So, for Cd4TeSe3 (P3m1), we're looking for the biaxial strain in the (0001) plane where the mean nearest-neighbour distance comes out at 2.706 Å, within 0.001 Å. Each run is a PBE calculation in GPAW. Before guessing, remember that the setting can only be -2.4, -1.2, 0, +1.2 and +2.4 %, because those are the runs we are able to do.

We start at 0 % and get 2.699 Å. With the value too low, and given that stretching a crystal usually moves its atoms apart, the next setting to try is +1.2 %. It gives 2.705 Å. So we are within the tolerance of the target and can stop here.